Adjustment of the biaxial strain in the (110) plane for a chosen electronic permittivity of ZnO (rock salt)

Calculations with VASP at the PBE level were used to find the biaxial strain in the (110) plane for which the electronic permittivity of ZnO (rock salt) lies within 0.01 of 5.40. Only a fixed set of settings could be run, namely -3, -2, -1 and 0 %.

My first calculation was made at 0 % and gave 5.53. At the extreme setting used first, the result came out too high. This left settings on one side only, and the following run, at -1 %, gave 5.48. The last two runs, joined by a straight line, point to about -2.6 %. I therefore calculated at -3 % and obtained 5.40. The result meets the target of 5.40 within the tolerance, which ended the search after three runs.